Task: among 9 crystals that contain indium, find one with a density of 4.2 g/cm³, within 0.1 g/cm³. I compute one candidate at a time, using PBEsol in VASP 6.6.1.

The table gives the known mean atomic mass of every candidate.

<table>
<tr><th>candidate</th><th>mean atomic mass (u)</th></tr>
<tr><td>Al3GaIn2Sb6 (P3m1)</td><td>92.57</td></tr>
<tr><td>In2Rh (I4/mcm)</td><td>110.85</td></tr>
<tr><td>Mg2InB6 (P6/mmm)</td><td>25.37</td></tr>
<tr><td>InCu2BTe4 (I-4)</td><td>95.39</td></tr>
<tr><td>MgZrInC (P-6m2)</td><td>60.59</td></tr>
<tr><td>In5As2P3 (Imm2)</td><td>81.69</td></tr>
<tr><td>AlIn3 (Cu3Au type)</td><td>92.86</td></tr>
<tr><td>GaInAu2S6 (P1)</td><td>77.08</td></tr>
<tr><td>ScIn5N6 (P31m)</td><td>58.59</td></tr>
</table>

Among crystals that contain indium, a higher mean atomic mass has mostly gone with a higher density in earlier results. This guides my choice. Starting with AlIn3: 6.6 g/cm³. That is above the target. Next is ScIn5N6, with a lower mean atomic mass of 58.59 u. Result: 6.4 g/cm³. Too high. Moving to a lower mean atomic mass, the next choice is Mg2InB6 (25.37 u), which yields 4.2 g/cm³. This crystal fits, which ends the search.